Calculations with MACE-MPA-0 in MACE determine at which biaxial strain in the (10-10) plane the density of Mg2Zn3O5 (R3m) reaches 4.47 g/cm³, to within 0.01 g/cm³. Calculations are available only at -3, -2, -1 and 0 %.

A first calculation at -3 % returns 4.51 g/cm³.
The current value is too high, and stretching a crystal usually lowers its density. This points to -1 % as the next setting. It gives 4.42 g/cm³.
Drawing a straight line through the last two points puts the target near -2.1 %. At -2 %, the nearest available setting, the value is 4.46 g/cm³.
This is within the tolerance, so the search ends.